# Setting the distance to the site's neighbours of Al4Cu (I4/mmm): a search over share of Al replaced by Ge

Calculations with PBEsol in VASP 6.6.1 determine the share of Al replaced by Ge at which Al4Cu (I4/mmm) has a distance to the site's neighbours of 2.811 Å, to within 0.003 Å. Runs are available only at 0, 5, 12.5 and 25 %.

Run 1 at 12.5 % yields 2.787 Å. The value is too low, and one run does not show the direction. A second run at 0 % gives 2.754 Å. By a linear estimate the target lies at about 21.6 %. The next run is at the nearest available setting, 25 %: 2.809 Å. The target is 2.811 Å, and this result is within tolerance. The search ends after three runs.